Which of 10 crystals that contain titanium reaches an elastic constant C11 of 312.8 GPa within 6.0 GPa? We answer this by calculating each candidate in turn with MACE-MPA-0 in MACE.

Each candidate already has a calculated volume per atom, shown in the table.

```
candidate	volume per atom (Å³)
Ba2TiSiO6 (Fm-3m)	12.1
TiVC (P3m1)	11.9
Ti6NO2 (P-31m)	12.2
LiTiO2 (R-3m)	9.4
Ti2Al3Co (P4mm)	14.8
TiVGe2 (P4/mmm)	16.2
Ce2TiO6 (P-3m1)	12.2
Hf2TiC2N (P3m1)	11.6
TiCuAgRu (P4mm)	15.1
Ti4Al6Co7 (Im-3m)	13.5
```

The search draws on earlier results for crystals that contain titanium, in which the elastic constant C11 is mostly lower where the volume per atom is larger.

Our first calculation, on Ce2TiO6, returns 272.1 GPa. The result falls short of the target. We therefore pick Hf2TiC2N, whose volume per atom is smaller at 11.6 Å³, and obtain 525.7 GPa. A linear estimate from the last two results suggests a volume per atom of about 12.1 Å³. Among those left, Ba2TiSiO6 is closest with 12.1 Å³. Its result is 281.5 GPa. A linear estimate from the last two results suggests a volume per atom of about 12.0 Å³. Among those left, TiVC is nearest, at 11.9 Å³. Its result is 341.9 GPa. The search rule, applied to the results so far, puts the volume per atom of the wanted crystal between 11.9 Å³ and 12.1 Å³. No remaining candidate has a volume per atom in that window, so the screening stops here. The nearest value comes from TiVC, with 341.9 GPa.